Using PBEsol in GPAW 26.7.0, we calculate the maximum atomic spin moment of 14 crystals that contain lithium one at a time until one reaches 3.4 μB, within 0.1 μB. Earlier calculations provide the volume per atom for each of the candidates, which we collect in the table below.

```json
[
  {"candidate": "Li4FeF7 (F-43m)", "volume per atom (Å³)": 12.3},
  {"candidate": "NaLiMn3Te4 (Cm)", "volume per atom (Å³)": 27.4},
  {"candidate": "Li2VSe2 (Fmm2)", "volume per atom (Å³)": 20.2},
  {"candidate": "LiFe6Si2Ge2 (R3m)", "volume per atom (Å³)": 11.9},
  {"candidate": "Li2TaVGa2S8 (C2/m)", "volume per atom (Å³)": 18.7},
  {"candidate": "Li3LaMn2 (P6/mmm)", "volume per atom (Å³)": 18.8},
  {"candidate": "SrLiTiH6 (F-43m)", "volume per atom (Å³)": 12.1},
  {"candidate": "Li2TiAu (P4/mmm)", "volume per atom (Å³)": 15.4},
  {"candidate": "Li2CrSe2 (P-4m2)", "volume per atom (Å³)": 20.6},
  {"candidate": "Li4MnF7 (F-43m)", "volume per atom (Å³)": 12.3},
  {"candidate": "LiCrS2 (P-3m1)", "volume per atom (Å³)": 15.3},
  {"candidate": "Li4NiF7 (F-43m)", "volume per atom (Å³)": 11.8},
  {"candidate": "LiCrPBr (P3m1)", "volume per atom (Å³)": 17.5},
  {"candidate": "LiTiCo6C2 (P4/mmm)", "volume per atom (Å³)": 10.2}
]
```

Within crystals that contain lithium, those with a larger volume per atom have in earlier results mostly shown a larger maximum atomic spin moment, so the volume per atom serves as a guide when choosing among the candidates. The search starts with SrLiTiH6, for which the result is 0.6 μB. As this falls short, the next choice is Li2CrSe2, whose volume per atom of 20.6 Å³ is larger, and its result is 3.3 μB. This crystal satisfies the target of 3.4 μB, which ends the search.